Share of Nb replaced by Hf as a control on the density of states near the Fermi level of NbMoN2 (P-6m2)

The target is a density of states near the Fermi level of 0.407 states/eV per atom for NbMoN2 (P-6m2), within 0.007 states/eV per atom. We calculate with PBEsol in the unnamed plane-wave code to locate the share of Nb replaced by Hf that gives it. Runs are available at 0, 33.3, 66.7 and 100 % and at no other setting.

At 66.7 %, the first calculation yields 0.291 states/eV per atom.
This is too low, and one run does not show which way to go, so we try 100 % next. It gives 0.277 states/eV per atom.
The wrong direction, then. A run on the other side, at 33.3 %, returns 0.350 states/eV per atom.
The step helps but not enough. A run further on, at 0 %, returns 0.410 states/eV per atom.
The result lies within the tolerance, which ends the search after four runs.